This search uses PET-MAD-S 1.6 in UPET to calculate the bulk modulus of 14 crystals that contain carbon, one at a time, until one comes to 60.99 GPa within 8.00 GPa. Here is the formation energy for each candidate, taken from earlier calculations.

\begin{tabular}{lr}
\hline
candidate & formation energy (eV/atom) \\
\hline
ZrHf5C5N (Cm) & -1.294 \\
Pb5C3 (Pmm2) & 1.254 \\
WMoSiC (Pmm2) & 0.010 \\
AlInTeC (R3m) & 0.110 \\
Si5Ge2Sn2C (Imm2) & 0.309 \\
Si6Ge2Sn3C (P3) & 0.218 \\
ZnCdC2N4 (R-3m) & -0.096 \\
Lu6ZnGeC2 (P4/mmm) & -0.599 \\
Ta2Nb2WC5 (R-3m) & -0.530 \\
Ti3Ta3Al2C4 (P-3m1) & -0.829 \\
NbSi4C5 (P3m1) & -0.187 \\
Ta2NbWC4 (R3m) & -0.488 \\
Si4Ge3C (P-43m) & 0.185 \\
Zr3Hf3C2N4 (Amm2) & -1.716 \\
\hline
\end{tabular}

In earlier results for crystals that contain carbon, a lower bulk modulus mostly came with a higher formation energy, so the formation energy serves as a guide.

First up is ZrHf5C5N, which gives 220.01 GPa. That is too high, so a crystal with a higher formation energy is next: Si4Ge3C, whose formation energy is 0.185 eV/atom. It gives 101.82 GPa. The result is above the target. Moving to a higher formation energy, we try Si5Ge2Sn2C (0.309 eV/atom), which gives 81.55 GPa. Above target. Next is Pb5C3, chosen for its higher formation energy (1.254 eV/atom), and it gives 57.15 GPa. This crystal fits the target, and the search ends here.